Candidates are 15 rhenium-doped crystals. Want maximum gap near the Fermi level at 0.649 eV, within 0.070 eV. r2SCAN in the unnamed plane-wave code, one at a time. Each candidate already has a calculated distance to the site's neighbours. The values are below.

```
candidate	crystal structure	defect	mean distance to neighbours (Å)
Ta3N5	Cmcm	Re-doped, cell of 48 atoms	2.07
SnS	Pnma	Re-doped, cell of 32 atoms	2.37
ZrO2	P4_2/nmc	Re-doped, cell of 48 atoms	1.98
InAs	zinc blende	Re-doped, cell of 32 atoms	2.41
TaInO4	P2/c	Re-doped, cell of 24 atoms	1.97
Rb3Cr2Cl9	P6_3/mmc	Re-doped, cell of 28 atoms	2.40
LiNbO3	R3c	Re-doped, cell of 70 atoms	2.09
Ge	diamond	Re-doped, cell of 32 atoms	2.41
InP	wurtzite	Re-doped, cell of 36 atoms	2.31
MgMn2O8	–	Re-doped, sheet, cell of 33 atoms	1.72
GaP	zinc blende	Re-doped, cell of 32 atoms	2.29
Bi2SeO2	I4/mmm	Re-doped, cell of 45 atoms	1.93
AlAs	zinc blende	Re-doped, cell of 54 atoms	2.42
CdS	zinc blende	Re-doped, cell of 32 atoms	2.29
TaNO	C2/m	Re-doped, cell of 36 atoms	2.02
```

Among rhenium-doped crystals, earlier results link a larger distance to the site's neighbours to a smaller maximum gap near the Fermi level in most cases. The choice follows this.

Started with Re-doped MgMn2O8. Got 2.211 eV. The value is too high. With a larger distance to the site's neighbours of 2.09 Å, Re-doped LiNbO3 is next and gives 1.936 eV. Too high. Next comes Re-doped AlAs, whose distance to the site's neighbours is larger at 2.42 Å. Its result is 0.641 eV. This is the one. We stop here.